Tuning the volume per atom of PbZrO3 (Amm2) by biaxial strain in the (001) plane

At which biaxial strain in the (001) plane does the volume per atom of PbZrO3 (Amm2) reach 14.762 Å³, within 0.020 Å³? Calculations with PBEsol in Quantum ESPRESSO 7.5 answer this. The available settings are limited to 0, +1, +2 and +3 %.

The first run, at 0 %, gives 14.463 Å³. It is known that stretching a crystal usually gives it more volume. The value so far being too low, +1 % was chosen next and gave 14.613 Å³.

By a straight line through the two latest values, the target lies at about +2.0 %. At +2 %, the nearest setting, the result is 14.770 Å³. The target of 14.762 Å³ is met within the tolerance, and the search is complete.